## A target band gap among crystals of space group Cc that contain selenium

This search looks for a crystal with a band gap of 1.30 eV, within 0.09 eV, among 13 crystals of space group Cc that contain selenium. The band gap is calculated with r2SCAN in GPAW 26.7.0, one candidate at a time.

Earlier calculations give the formation energy for every candidate. They are listed below.

```
candidate     formation energy (eV/atom)
Cu2HgPbSeS3                       -0.305
Li2HgSiTeSe3                      -0.761
Zn4Se3S                           -0.886
GaCuHg2Se3S                       -0.430
SiGeSnSe6                         -0.363
AlAgSeS                           -0.829
LiAsSe2                           -0.640
Na3BSe2S                          -1.024
AlAuSeS                           -0.722
AlCuSeS                           -0.868
InCuSeS                           -0.609
Cu2HgSiTe3Se                      -0.109
Ga2TeSeS                          -0.674
```

Earlier results for crystals of space group Cc that contain selenium show that those with a higher formation energy mostly have a smaller band gap. This guides the choice of candidates. The search starts with LiAsSe2. The result is 0.90 eV. The value is too low. Li2HgSiTeSe3 is calculated next, because its formation energy of -0.761 eV/atom is lower. The result is 1.35 eV. This crystal meets the tolerance. The search among candidates is complete.